Among 10 crystals of space group P2_1, we searched for one with an effective electron mass of 0.32 mₑ to within 0.07 mₑ. Each candidate was calculated in turn with PBE as implemented in the unnamed plane-wave code.

Earlier calculations provide the band gap for every candidate. These values are given in the following table.

\begin{tabular}{lr}
\hline
candidate & band gap (eV) \\
\hline
Ba2Al4AsP3 & 1.03 \\
SnCO4 & 1.62 \\
SiGeN2O & 3.61 \\
ZrTiO4 & 2.64 \\
YTaO4 & 3.21 \\
MgZnSi2P4 & 1.49 \\
Ca2YInTe5 & 0.84 \\
ZrHfO4 & 3.74 \\
ZrSiO4 & 2.38 \\
YNbO4 & 2.91 \\
\hline
\end{tabular}

In earlier results for crystals of space group P2_1, crystals whose band gap is larger mostly have a larger effective electron mass. We rely on this trend when selecting candidates.

YTaO4 was calculated first and gave an effective electron mass of 1.59 mₑ. With the result above the target, we turned to SnCO4, whose band gap of 1.62 eV is smaller. It yielded 0.49 mₑ. From the last two results, a linear estimate puts the target at a band gap of roughly 1.37 eV. Among those left, MgZnSi2P4 is nearest with 1.49 eV. It yielded 0.30 mₑ. It is therefore the crystal that was looked for. The search required three runs.